We determine the pressure for which the minimum direct gap of BP (zinc blende) equals 3.47 eV within 0.01 eV, and we do so by running PBE+rVV10L calculations in VASP 6.6.1. For this question, the available settings are 0, 5, 10 and 20 GPa, and we cannot compute any values in between.

We start at 0 GPa and obtain 3.39 eV. I start at one end of the range, and the result falls short. This leaves settings on one side only. With 5 GPa, the value becomes 3.44 eV. From a linear estimate based on the last two runs, we expect the target near 8.0 GPa. We run at 10 GPa, the closest available setting, and obtain 3.48 eV. The result falls within the tolerance, so no further run is needed.